### Looking for the right Young's modulus among crystals of space group Imm2 that contain nitrogen

The task is to find, among 9 crystals of space group Imm2 that contain nitrogen, a crystal whose Young's modulus is 89.95 GPa within 10.00 GPa. We use PET-MAD-S 1.6 in UPET and calculate one candidate after the other.

We start from the formation energy of each candidate, which earlier calculations provide. The values are collected below.

| candidate | formation energy (eV/atom) |
|---|---|
| CaSi6N8 | -1.28 |
| GaIn2As2N | -0.13 |
| Ga3AsPN | -0.30 |
| Al5P4N | -0.77 |
| NbMoN2 | -0.90 |
| In3AsPN | -0.15 |
| Al3AsPN | -0.69 |
| VMoN2 | -0.96 |
| Ti3MoN2 | -1.25 |

We pick candidates with one trend in mind. In earlier results for crystals of space group Imm2 that contain nitrogen, a higher formation energy mostly came with a lower Young's modulus.

1. We start with Ti3MoN2. Its Young's modulus is 267.40 GPa.
2. Too high. Next is Al3AsPN, whose formation energy is higher, at -0.69 eV/atom. Its result is 150.38 GPa.
3. From a linear estimate based on the last two runs, the target should lie at a formation energy near -0.40 eV/atom. The closest candidate left is Ga3AsPN, with -0.30 eV/atom. Its result is 144.75 GPa.
4. Since we are above the target, we move to a higher formation energy and try GaIn2As2N, with a formation energy of -0.13 eV/atom. This gives 91.74 GPa.

That meets the target of 89.95 GPa within the tolerance, so this is the crystal we wanted.